Question: at which share of Mo replaced by Nb does the mean nearest-neighbour distance of PtMo3 (Pm-3n) reach 2.591 Å, within 0.004 Å? Calculations with PBEsol in GPAW answer it. Runs are available only at 0, 16.7, 50, 83.3 and 100 %.

First run: 83.3 %, giving 2.614 Å. The value is above the target. With one run the direction is not known, so the second run is at 100 %. Result: 2.639 Å. The last step moved away from the target. A run on the other side, at 50 %, gives 2.590 Å. This is within the tolerance. The search ends.

Each run from the text above is listed here in the order it was done.

```
share replaced (%)  mean nearest-neighbour distance (Å)
83.3                                              2.614
100                                               2.639
50                                                2.590
```